The question is which of 10 crystals that contain lithium has a minimum direct gap of 3.02 eV, within 0.08 eV. The minimum direct gap is calculated with LDA in GPAW, one candidate at a time. The crystal structures had been relaxed with PBE+D3(BJ) before these calculations. For each candidate, the mean atomic mass is already known. It is given below.

```
candidate   structure  mean atomic mass (u)
LiAlNCl           R3m                  20.8
LiBiNF            R3m                  62.2
Li3AlGa2S6         C2                  31.6
LiH2N            Fddd                   5.7
LiAlBr4          Cmmm                  58.9
LiAuICl          Pmm2                  91.6
LiAsNF            R3m                  28.7
LiH2N            Pccn                   5.7
Li3AuH4O4          Cm                  23.8
LiH2N             I-4                   5.7
```

Guide for the search: earlier results for crystals that contain lithium. In these, the minimum direct gap is mostly smaller where the mean atomic mass is higher. Run 1: LiAsNF. Result: 2.32 eV. The value lies below the target. So the next candidate should have a lower mean atomic mass. LiH2N (Pccn) is chosen, at 5.7 u. Its result is 3.05 eV. The condition is fulfilled by this crystal. No further candidates are examined.